Screening of crystals that contain selenium for a target shear modulus

The target is a shear modulus of 27.07 GPa, with a tolerance of 1.00 GPa, and the candidates are 11 crystals that contain selenium. Their shear modulus is calculated individually with SevenNet-0 in SevenNet. Values of the volume per atom are available for every candidate from prior calculations. They are given in the table.

```
candidate      structure  volume per atom (Å³)
Hf2SeN2            P-3m1                15.088
MgZnSe2               Cm                25.327
Mg6ZnSe7            R-3m                20.743
Ge4Te2SeS           C2/m                24.352
Al2GeSe            I-42d                23.801
Sn6Te5Se            C2/m                32.035
Th4Se3SO4           I4mm                19.042
ThSbSe            P4/nmm                26.948
CuAg2SeC3S2N3         Cm                22.147
Ga2CuPSe2          I-4m2                21.928
Mg3Cd3Se2S4         P3m1                25.976
```

The selection relies on a trend found earlier for crystals that contain selenium: a larger volume per atom mostly accompanies a lower shear modulus. Hf2SeN2 is calculated first and gives 53.20 GPa. Being above the target, the result points to a crystal with a larger volume per atom. For Al2GeSe, with 23.801 Å³, the calculation gives 17.23 GPa. The last two results, connected by a straight line, point to a volume per atom of about 21.417 Å³. The next candidate is therefore Ga2CuPSe2, whose volume per atom of 21.928 Å³ is closest. Its result is 22.99 GPa. Joining the two most recent results by a straight line indicates a volume per atom of about 20.601 Å³. Among those left, Mg6ZnSe7 (20.743 Å³) lies nearest and gives 27.39 GPa. The crystal thus meets the target of 27.07 GPa, and no further candidate is examined.